We are given 14 crystals of four elements and wish to find one whose minimum optical phonon frequency lies within 3.00 cm⁻¹ of 69.28 cm⁻¹. The minimum optical phonon frequency is computed for a single candidate at a time, with SevenNet-l3i5 in SevenNet.

For each candidate the bulk modulus has been calculated before, and the values are listed in the table.

| candidate | structure | bulk modulus (GPa) |
|---|---|---|
| Mg3PbTe2Se2 | Pm | 30.50 |
| Al5InSb2As4 | Pmm2 | 57.23 |
| Y3GaInN5 | R3m | 180.30 |
| Mg2Cu2SeS3 | P3m1 | 60.68 |
| Zn2CdSnO4 | P1 | 89.46 |
| CrAl5CuW | P4/mmm | 156.27 |
| ZrHfTiN3 | I4mm | 250.87 |
| HfZn4SnO8 | P2/m | 149.04 |
| HfGeSn2O8 | Pm | 152.92 |
| La2LuScO6 | P-6m2 | 129.80 |
| Ba2TiTaO6 | Fm-3m | 143.53 |
| Si2GeSnC2 | P3m1 | 111.45 |
| TiNbVSi6 | P2 | 169.27 |
| GaCu2IN2 | I-4m2 | 113.90 |

For crystals of four elements, earlier results indicate that the minimum optical phonon frequency is mostly higher where the bulk modulus is higher. We let this steer the search.

Starting with Si2GeSnC2, the calculation gives 62.09 cm⁻¹.

Since the value is too low, we choose La2LuScO6, with a higher bulk modulus of 129.80 GPa, and obtain 67.63 cm⁻¹.

This crystal is therefore the one we wanted, found after two runs.